**Matching a required elastic constant C13 within crystals of space group P4/mmm that contain platinum**

This section searches 9 crystals of space group P4/mmm that contain platinum for an elastic constant C13 of 89 GPa ± 5 GPa. Calculations use PBEsol in VASP, one candidate at a time. Earlier calculations give the following volume per atom for each candidate.

| candidate | volume per atom (Å³) |
|---|---|
| CoPt | 12.909 |
| Mg2AgPt | 16.543 |
| ZnNiPt2 | 13.360 |
| BeNiPt2 | 12.171 |
| AuPt | 15.984 |
| AlPt5P | 14.766 |
| FeAuPt2 | 14.849 |
| Hg2Pt | 21.919 |
| NiPt2Re | 13.767 |

Earlier results for crystals of space group P4/mmm that contain platinum show that those with a larger volume per atom mostly have a lower elastic constant C13. This guides the choice of candidates.

The first candidate is FeAuPt2. Its elastic constant C13 is 197 GPa.

This is too high, so a crystal with a larger volume per atom is next: Hg2Pt, with 21.919 Å³. It gives 92 GPa.

This crystal is the one that was looked for.